# Screening crystals of three elements for a chosen density

The search covers 10 crystals of three elements, looking for a density of 6.79 g/cm³ within 0.30 g/cm³, and each candidate is calculated individually with PBEsol in the unnamed plane-wave code. Each candidate comes with a known mean atomic mass, listed here.

| candidate | structure | mean atomic mass (u) |
|---|---|---|
| PtRuW2 | Pmm2 | 166.0 |
| AlRe2B2 | Cmmm | 84.2 |
| AlCuW | Imma | 91.5 |
| Mg2Be9Ga | P-62m | 16.6 |
| Zn3Te2Se | Imm2 | 88.4 |
| V6SiSn | Pm-3 | 56.6 |
| Fe3Co10Pd | P3m1 | 61.7 |
| Al2InN3 | Cmc2_1 | 35.1 |
| VMoN2 | P-3m1 | 43.7 |
| MgZn3O4 | Pm-3m | 35.6 |

Among crystals of three elements, earlier results indicate that a higher mean atomic mass usually goes with a higher density. That trend is used to guide the search.

The search begins with Mg2Be9Ga, for which the density is 2.49 g/cm³.

As the result lies below the target, the search continues with V6SiSn, where the mean atomic mass is higher at 56.6 u, and obtains 6.88 g/cm³.

Since this meets the target value 6.79 g/cm³, the search is finished.